**Tuning the band gap of GeSb2Te3Se (single layer) by biaxial strain in its plane**

The question is at which biaxial strain in its plane the band gap of GeSb2Te3Se (single layer) reaches 0.49 eV, within 0.02 eV. We answer it with optB88-vdW calculations in CP2K. For this question, the choice is limited to 0, +1, +2 and +4 %, since those are the only settings at which runs are possible.

Run 1 is at 0 % and yields 0.62 eV. Starting from an extreme setting, the first result was too high. Settings on that side are exhausted by definition, so we move inward to +2 %. The result there is 0.38 eV. From a linear estimate through the last two points, the target should be reached at roughly +1.1 %. Running at the nearest setting, +1 %, gives 0.49 eV. That result is close enough to the target, and the search ends.